The strain along [001] under uniaxial stress required for the volume per atom of AlAgSe2 (I-42d) to reach 24.589 Å³, within a tolerance of 0.005 Å³, is located by a series of r2SCAN runs in VASP. The search was confined to the discrete settings -1, -0.5, 0, +0.5 and +1 %.

A value of 24.513 Å³ results from the initial calculation at −1 %. Because stretching a crystal usually gives it more volume and the current value was too low, 0 % was chosen for the next run, giving 24.567 Å³. A linear estimate from the last two runs places the target near +0.41 %, so the closest available setting, +0.5 %, is used next and yields 24.590 Å³. The tolerance is therefore satisfied, and the search was completed after three runs.